Among 10 crystals that contain cobalt, we seek one whose mean nearest-neighbour distance is 2.472 Å, to within 0.010 Å. Each candidate is calculated in turn with r2SCAN-L, using VASP.

The table below gives the mean atomic mass of every candidate, which is known beforehand.

```
candidate  structure  mean atomic mass (u)
Co6NiPd         Pmm2                  64.8
CoSn          P6/mmm                  88.8
CoNiO2          R-3m                  37.4
GaCo       CsCl type                  64.3
CrCo2Ge      Heusler                  60.6
HfCo       CsCl type                 118.7
CoSi            Pnma                  43.5
VCo        CsCl type                  54.9
HfVCo2        P4/mmm                  86.8
MnCoIrGe       F-43m                  94.7
```

Earlier results for crystals that contain cobalt show that those with a higher mean atomic mass mostly have a larger mean nearest-neighbour distance as well. This guides the choice of the next candidate.

1. We begin with HfCo, for which the calculation gives 2.743 Å.
2. This is too high, so a crystal with a lower mean atomic mass is taken next: CoSn, with a mean atomic mass of 88.8 u. It gives 2.602 Å.
3. From a linear estimate based on the last two results, the target should lie at a mean atomic mass of about 61.2 u. The nearest candidate left is CrCo2Ge (60.6 u), which gives 2.472 Å.

This crystal is therefore the one sought, and the search ends here.